We sought, among 9 lead-doped crystals, a crystal with a substitution energy of 0.993 eV, within 0.200 eV. The substitution energy was calculated for one candidate at a time with r2SCAN+rVV10 in the unnamed plane-wave code. The change in volume per atom of each candidate, as known from earlier calculations, is listed in the table below.

| candidate | crystal structure | defect | change in volume (%) |
|---|---|---|---|
| GeSb4Te6S | P-3m1 | Pb-doped, cell of 36 atoms | -0.09 |
| AlAgO2 | Pna2_1 | Pb-doped, cell of 32 atoms | 4.30 |
| Cu3AsS4 | Pmn2_1 | Pb-doped, cell of 32 atoms | 4.95 |
| Ga2Te5 | I4/m | Pb-doped, cell of 56 atoms | 1.10 |
| Ag6Au7 | R-3m | Pb-doped, cell of 52 atoms | 0.98 |
| ZnS | P6_3mc | Pb-doped, cell of 32 atoms | 3.84 |
| In2O3 | R3m | Pb-doped, cell of 35 atoms | 1.41 |
| BaBiO3 | R-3 | Pb-doped, cell of 30 atoms | -0.76 |
| GeO2 | P4_2/mnm | Pb-doped, cell of 24 atoms | 6.02 |

Earlier results for lead-doped crystals show that those with a larger change in volume per atom mostly have a higher substitution energy, and this trend was used to guide the choice of candidates.

1. The calculation for Pb-doped Ag6Au7, the first candidate, gives -0.005 eV.
2. Since the result is too low, a candidate with a larger change in volume per atom was selected, namely Pb-doped In2O3 (1.41 %), which gives 2.581 eV.
3. A straight line through the last two results puts the target at a change in volume per atom of about 1.15 %. Of the remaining candidates, Pb-doped Ga2Te5 comes closest (1.10 %), and it gives 1.066 eV.

This crystal meets the requirement, and no further candidates were examined.